**Controlling the band gap of MnI2 (C2/m) through the strain along [010] under uniaxial stress**

The aim was to find the strain along [010] under uniaxial stress at which the band gap of MnI2 (C2/m) reached 1.130 eV within 0.009 eV. This was determined from rev-vdW-DF2 calculations in VASP. The grid of settings comprised -1.6, -0.8, 0, +0.8 and +1.6 % only.

At -0.8 %, the initial calculation yielded 1.038 eV.

The result fell short of the target. With only one point available, the direction of change was unknown, and a further run at +0.8 % gave 1.125 eV. This was within the tolerance, and the search ended.